The target is a density of 4.549 g/cm³, with a tolerance of 0.200 g/cm³, among 13 crystals that contain calcium. Each candidate is calculated separately with PBEsol in VASP. For each candidate the mean atomic mass is already available, as listed here.

```
candidate           mean atomic mass (u)
CaBiO3 (P2_1/c)                       59
CaCdPb (P-62m)                       120
CaLaSn5Pb (Pmm2)                     122
CaHfCd4Sb4 (P2/m)                    116
Ca4Sb2Se (P-6m2)                      69
Ba2CaTeO6 (Fm-3m)                     54
CaTiO3 (R3m)                          27
Ca2NbAlO6 (P4/mmm)                    30
CaCoCO2 (P4/mmm)                      29
CaGa2 (R-3m)                          60
Ca2SbCl (P3m1)                        59
Ca2NbSnO6 (Pmm2)                      39
CaSn (Cmcm)                           79
```

Among crystals that contain calcium, a higher mean atomic mass has mostly gone with a higher density in earlier results, so the next candidate is chosen accordingly.

For CaGa2, the first candidate, the result is 4.179 g/cm³. Since the value falls short, a candidate with a higher mean atomic mass comes next. That is Ca4Sb2Se (69 u), which gives 3.372 g/cm³. The value for Ca4Sb2Se went away from the target despite its mean atomic mass, so that property alone does not settle it. The search goes on from here. Since the value falls short, a candidate with a higher mean atomic mass comes next. That is CaHfCd4Sb4 (116 u), which gives 7.328 g/cm³. From the last two results, the linear estimate is a mean atomic mass of about 83 u. Among those left, CaSn is nearest with 79 u. It gives 4.491 g/cm³. That result is within the tolerance of the target, so this is the crystal the search was after.